**Searching among crystals that contain chromium for a target mean nearest-neighbour distance**

Among 11 crystals that contain chromium, a crystal is sought with a mean nearest-neighbour distance of 1.97 Å, within a tolerance of 0.02 Å. The mean nearest-neighbour distance of each candidate is calculated in turn with r2SCAN+rVV10, using the unnamed plane-wave code. For each candidate, the mean atomic mass is already available and is listed below.

| candidate | structure | mean atomic mass (u) |
|---|---|---|
| VCrB4 | Pmma | 24.36 |
| CrTe2 | P-3m1 | 102.40 |
| CrB2 | P6_3/mmc | 24.54 |
| CrSiTe3 | R-3 | 92.58 |
| Cr2CdS4 | spinel | 49.23 |
| CrMoSi4 | C2/m | 43.38 |
| CrCl3 | P3_212 | 39.59 |
| CrSBr | Pmmn | 54.65 |
| Cr3RuCN3 | P3m1 | 38.89 |
| Ta2CrRuN2 | P4mm | 90.50 |
| CrF2 | P2_1/c | 30.00 |

Among crystals that contain chromium, a higher mean atomic mass has in earlier results mostly gone together with a larger mean nearest-neighbour distance. The search draws on this tendency.

The first candidate is CrTe2, for which the mean nearest-neighbour distance comes out as 2.70 Å. This result is too high, so a crystal with a lower mean atomic mass is taken next: CrF2, with a mean atomic mass of 30.00 u. It gives 1.97 Å. This identifies the crystal sought, and the search concludes after two runs.